### A crystal with a target volume per atom among crystals that contain caesium

This section asks which of 12 crystals that contain caesium reaches a volume per atom of 33.386 Å³, to within 0.900 Å³. Candidates are calculated one by one with PET-OMat-S+D3(BJ) in UPET 0.3.1.

The table below gives the known mean atomic mass for every candidate.

| candidate | structure | mean atomic mass (u) |
|---|---|---|
| CsKMgSe2 | P-4m2 | 70.9 |
| CsRbMnH6 | F-43m | 31.0 |
| Cs2Cd3SeN2 | P6/mmm | 88.8 |
| Cs2InAgBr6 | Fm-3m | 96.8 |
| Cs6Cl4O | R-3c | 86.8 |
| Cs2YAgCl6 | Fm-3m | 67.5 |
| Cs2InAgCl6 | Fm-3m | 70.1 |
| CsScCl4 | P4_2/nmc | 53.3 |
| CsMgF3 | cubic perovskite | 42.8 |
| Cs2SnPbBr6 | P4/mmm | 107.1 |
| Cs2InAgBr3Cl3 | Fmm2 | 83.5 |
| Cs5Sr2BiSb2 | I4mm | 129.2 |

For crystals that contain caesium, earlier results link mean atomic mass and volume per atom. Those with a higher mean atomic mass mostly have a larger volume per atom. This relation guides the choice.

Beginning with Cs2InAgCl6, the calculated volume per atom is 29.009 Å³.

Being below the target, this calls for a candidate with a higher mean atomic mass. Cs2InAgBr3Cl3, at 83.5 u, gives 31.338 Å³.

Line through the last two results: mean atomic mass ≈ 95.3 u. Nearest candidate left is Cs2InAgBr6 at 96.8 u. It gives 33.643 Å³.

This crystal is therefore the one that was sought.